**On the share of Cu replaced by Ni at which ZnCu (P4/mmm) attains a set density**

Sought: the share of Cu replaced by Ni at which the density of ZnCu (P4/mmm) reaches 8.508 g/cm³, within 0.020 g/cm³. This is answered by calculations with PET-OMat-S in UPET 0.3.1. Only the settings 0, 25, 50, 75 and 100 % can be used for runs.

The search begins at 0 %, which gives 8.263 g/cm³. An extreme setting was used first and produced a result below the target. Only one side of the range is left to search. 50 % gave 8.439 g/cm³. A straight line through the two latest results meets the target at about 70 %. The setting 75 % is taken as nearest and gives 8.508 g/cm³. The target of 8.508 g/cm³ is met within the tolerance. The search is complete after three runs.